### Selecting from crystals of two elements by quasiparticle mass enhancement

The task was to identify, among 9 crystals of two elements, a crystal with a quasiparticle mass enhancement of 1.12 ± 0.04. I calculated candidates one by one using PBEsol+DMFT in w2dynamics. The geometries come from a prior relaxation with PBEsol. The calculations assume a paramagnet at 600 K.

I start from the maximum lasting d-shell moment of the candidates, which earlier calculations have already determined. The values are listed below.

```
candidate    structure  max. lasting moment of a d shell (μB)
FeP             I4/mmm                                   1.06
TaMo         CsCl type                                   0.04
PtRu            P4/mmm                                   0.23
VPt4              I4/m                                   0.34
NbV3            P4/mmm                                   0.42
Al2Ni             Immm                                   0.01
TaCo2      cubic Laves                                   0.23
NbFe3       Cu3Au type                                   0.77
NiSe         NiAs type                                   0.15
```

For crystals of two elements, earlier results show that a larger maximum lasting d-shell moment mostly goes with a larger quasiparticle mass enhancement, and I choose the next candidate on that basis.

Starting candidate: FeP, result 2.28.

To bring the value down, I picked NiSe, with a smaller maximum lasting d-shell moment (0.15 μB), and got 1.47.

Since the value exceeds the target, I took Al2Ni, whose maximum lasting d-shell moment is smaller at 0.01 μB. The result was 1.10.

This is the crystal the search was meant to find, and no further candidates need checking.